## Matching a set formation energy within a group of crystals that contain niobium

The search looks among 11 crystals that contain niobium for one with a formation energy of −0.646 eV/atom, within 0.050 eV/atom. Each candidate is calculated in turn with PBEsol in the unnamed code.

Each candidate's mean atomic mass is known beforehand, as listed below.

```
candidate      structure  mean atomic mass (u)
Ta2NbN3            P-62m                  82.8
Li2TaNbO6           P4/m                  38.4
Nb3Pt3Si2GeSn         Pm                 111.1
NbCuRhRu            P4mm                  90.1
Nb2W2CN3            P3m1                  75.9
TiNbMo2N4           P3m1                  48.6
Ta2NbC3            P-62c                  81.8
Nb2S5               Pbam                  49.4
NbMoSiC             P3m1                  57.2
NbRuMo              P3m1                  96.6
Nb2Au3            I4/mmm                 155.3
```

Earlier results for crystals that contain niobium suggest a rule. A higher mean atomic mass mostly comes with a higher formation energy. Candidates were chosen with this in mind.

First, TiNbMo2N4 is tried. It gives a formation energy of −1.013 eV/atom. This falls short of the target. NbMoSiC is chosen next, since its mean atomic mass of 57.2 u is higher. The result is −0.255 eV/atom. A straight line through the last two results puts the target at a mean atomic mass of about 52.8 u. Of the remaining candidates, Nb2S5 comes nearest, with 49.4 u. It gives −0.634 eV/atom. The crystal meets the condition. The search took three runs.